Calculations with PBEsol in GPAW are used to find the shear strain between [0001] and [1-100] at which the mean nearest-neighbour distance of Ca2Y2As2C (P-6m2) matches 2.651 Å, with a tolerance of 0.001 Å. Runs were possible at 0, +1.5, +3 and +4.5 % only, and the discussion below is confined to these settings.

Beginning at 0 %, the first run returns 2.658 Å. With the initial run placed at the end of the range and its result lying above the target, every remaining candidate setting lies on a single side. Of these, +1.5 % is taken next, and it gives 2.651 Å. At +1.5 %, the calculation gives 2.651 Å, which satisfies the target of 2.651 Å. In total, two runs were required.